# Effect of biaxial strain in the (10-10) plane on the minimum direct gap of SiBPN4 (R3)

The target is a minimum direct gap of 5.07 eV for SiBPN4 (R3), within 0.02 eV. To find the biaxial strain in the (10-10) plane that gives it, runs with r2SCAN in the unnamed code were made. At present, runs can be set up at 0, +1.5, +3 and +4.5 % only.

The first run, at 0 %, gives 5.22 eV.

Because the opening run already used the outermost setting and came out too high, the search could move in one direction only. The next run used +1.5 %, with the result 5.08 eV.

The target of 5.07 eV is met within the tolerance, and no further runs are needed.